**Search over pressure for a wanted lattice parameter a of TaWMo2Si4Ge4 (Imm2)**

The pressure at which the lattice parameter a of TaWMo2Si4Ge4 (Imm2) reaches 4.65 Å, within 0.01 Å, was determined by calculations with MACE-MPA-0 in MACE. No runs can be made at settings other than 0, 5, 10 and 20 GPa.

A first run was made at 10 GPa and gave 4.58 Å. The run so far gave a value that is too low, and pressure usually shortens the lattice parameters. This points towards 5 GPa, which was run next and gave 4.61 Å. A straight line through the last two results gives about -1.7 GPa for the target. The nearest available setting is 0 GPa, which gave 4.65 Å. With this result the target of 4.65 Å is reached within the tolerance, and the search was ended after three runs.